At which biaxial strain in the (10-10) plane does the mean nearest-neighbour distance of MoSiC2 (P3m1) reach 1.9390 Å, within 0.0010 Å? We answer this with calculations using PBEsol in the unnamed plane-wave code. For this question, the set of allowed settings is fixed: 0, +1, +2 and +3 %.

At 0 %, the first run gives 1.9256 Å.

The next run uses +1 % and gives 1.9321 Å. This choice follows from two facts: the value so far is too low, and stretching a crystal usually moves its atoms apart.

A straight line through the last two runs reaches the target at about +2.1 %. The nearest available setting is +2 %, and it gives 1.9394 Å.

The value is close enough to the target of 1.9390 Å, so no further run is needed.